# Screening crystals of space group Cm for a given effective electron mass

Which of 15 crystals of space group Cm has an effective electron mass of 0.20 mₑ, within 0.02 mₑ? To answer this, candidates are calculated one after another using r2SCAN in VASP. The crystal structures were relaxed beforehand with PBE, a different method from the one used for the values here. The candidates and their band gap, as obtained in earlier calculations, are tabulated below.

```
candidate	band gap (eV)
Sn4TeSeS6	0.49
Al4Ga4P7N	0.55
Ti4SN4O	2.03
Al2Ga2InAs5	1.01
Al2GaIn2Sb5	0.54
MgBeO2	5.03
YGaN2	1.90
MgBe3O4	6.26
Na3LiC2O6	4.42
ScGaN2	2.90
NaLi2C3N3O3	5.13
YScGa2N4	1.70
Y3Al3In2N8	1.78
Y2GaInN4	1.21
Ge2SnS3	1.04
```

The choice is guided by earlier results for crystals of space group Cm, in which a larger band gap usually accompanies a larger effective electron mass. MgBe3O4 is taken first, and its effective electron mass is 0.48 mₑ. This is too high, so a crystal with a smaller band gap comes next: Na3LiC2O6, whose band gap is 4.42 eV. It gives 0.66 mₑ. With Na3LiC2O6 the value drifted away from the target instead of approaching it. This indicates that the band gap is not the whole story, and the search continues. Since the result is above the target, Al2Ga2InAs5 is chosen next for its smaller band gap of 1.01 eV. Its result is 0.07 mₑ. A straight line through the two most recent results gives an estimated band gap of 1.76 eV for the target. Y3Al3In2N8, whose band gap of 1.78 eV is the nearest available, gives 0.27 mₑ. Drawing a straight line through the two latest results gives a band gap of about 1.51 eV. YScGa2N4, with 1.70 eV, is the nearest of those remaining and gives 0.20 mₑ. This meets the target of 0.20 mₑ to within tolerance, and the search among the crystals ends.